We search 12 crystals of space group R32 for one with a formation energy of -2.68 eV/atom to within 0.04 eV/atom, computing each candidate in turn with PBE+U in VASP. The table lists the volume per atom for every candidate, taken from previous calculations.

| candidate | volume per atom (Å³) |
|---|---|
| Sr7NiPt2O12 | 14.67 |
| Sr6Cr2Rh3O15 | 13.98 |
| CaMn2B2O7 | 14.95 |
| SrFe2Bi2O7 | 18.54 |
| Ca6ScCo3O12 | 11.51 |
| SrCo2Re2O7 | 19.75 |
| ErFe3B4O12 | 10.18 |
| LaCr3B4O12 | 10.41 |
| LuCr3B4O12 | 9.97 |
| Ba3CaMn4O12 | 12.34 |
| LaMn3B4O12 | 10.81 |
| BaFe2Sb2O7 | 19.20 |

The choice of the next candidate follows a trend seen in earlier results for crystals of space group R32: a larger volume per atom mostly accompanies a higher formation energy.

For LaCr3B4O12, the first candidate, the formation energy comes out as -2.85 eV/atom.

The value is too low. Next comes Ba3CaMn4O12, with a larger volume per atom of 12.34 Å³, giving -2.39 eV/atom.

Drawing a straight line through the last two results suggests a volume per atom near 11.12 Å³. The nearest remaining candidate is LaMn3B4O12 (10.81 Å³), giving -2.66 eV/atom.

With the target of -2.68 eV/atom met, this crystal is the one sought, found after three runs.